For NaTaN2 (R-3m), which biaxial strain in the (11-20) plane gives a minimum direct gap of 1.860 eV within 0.010 eV? Calculations with PBEsol in Quantum ESPRESSO answer this. The calculations cover -2.4, -1.6, -0.8 and 0 %. No other settings are available.

First run, at 0 %: 1.920 eV.

The first run used a setting at the end of the range. Its result was too high. Only settings on one side remain. The next run uses -1.6 %. It gives 1.785 eV.

By a straight line through the last two results, the target lies at about -0.71 %. Closest setting: -0.8 %. It gives 1.854 eV.

That meets the target of 1.860 eV within the tolerance. No further runs are needed.